The task is to find the share of Ba replaced by Ca at which Ba3SrNb2O9 (P-3m1) has a mean nearest-neighbour distance of 2.1513 Å, within 0.0030 Å. Each trial is a PBEsol calculation in the unnamed plane-wave code. We are restricted to the settings 0, 33.3, 66.7 and 100 %, since runs are possible at these and at no others.

A first calculation at 66.7 % yields 2.0922 Å. The result falls short of the target, and one run gives no sense of direction, so the next trial is at 33.3 %. It returns 2.1412 Å. Not far enough yet, although the direction is right. A run further on, at 0 %, returns 2.1575 Å. The target of 2.1513 Å lies between the results for 0 % and 33.3 %, which are neighbouring settings, but neither result is within the tolerance. The closer of the two is 0 %, with 2.1575 Å. A straight line between the two results reaches the target at about 13 %.